Finding a target shear modulus among crystals that contain tantalum

Our goal is a shear modulus of 113.2 GPa, within 4.0 GPa, among 10 crystals that contain tantalum. We compute the shear modulus of one candidate after another with PET-OMAD-S in UPET. Previous calculations supply the formation energy for all candidates, which the table shows.

```
candidate,structure,formation energy (eV/atom)
ZrTaMo2Si8,C222,-0.54
TaInC2,P6_3mc,0.51
Hf6TaWC8,I4/mmm,-0.85
TaNbWP3,Cm,-0.88
Ta3GeSnC3,R3m,0.39
HfTa3CN3,Pm-3m,-1.21
Ta2Si3Ge,Amm2,-0.42
HfTa2Si3C6,P3m1,-0.01
TaSi3Ge2C2,Cm,0.07
Hf2Ta2CN3,P-6m2,-1.31
```

Earlier results on crystals that contain tantalum point to a trend: where the formation energy is higher, the shear modulus is mostly lower. This trend guides the choice.

We start with HfTa2Si3C6, whose shear modulus comes out at 72.7 GPa. Since the value lies below the target, we move to a lower formation energy and take ZrTaMo2Si8, at -0.54 eV/atom. It yields 111.0 GPa. This crystal meets the requirement, and we end the search.